# Choosing from single layers on the basis of ionisation energy

The task is to find, among 9 single layers, one with an ionisation energy of 5.16 eV to within 0.06 eV. Candidates are calculated one by one with rSCAN in GPAW 26.7.0. All structures used here had first been relaxed with PBEsol. For each candidate, the band gap has already been calculated. The values are as follows.

| candidate | band gap (eV) |
|---|---|
| PbI2 | 2.89 |
| BiCl3 | 3.80 |
| SnPbSeS | 1.31 |
| NiBr2 | 1.72 |
| In4BrCl3 | 2.77 |
| InBr | 2.65 |
| ZrHfSnSe6 | 0.91 |
| InCl | 3.02 |
| CrGeTe3 | 0.52 |

The choice is guided by earlier results for single layers, in which a larger band gap is mostly accompanied by a higher ionisation energy.

The first calculation, for In4BrCl3, yields 5.28 eV. The result exceeds the target. The next candidate is therefore NiBr2, whose band gap is smaller at 1.72 eV, and it yields 6.48 eV. The result for NiBr2 moved away from the target, against the rule of thumb, so the band gap evidently does not decide the matter alone. With the result above the target, CrGeTe3 follows, having a band gap of 0.52 eV, which is smaller. Its result is 5.13 eV. With the target of 5.16 eV met within the tolerance, the search ends here, after three runs, with this crystal.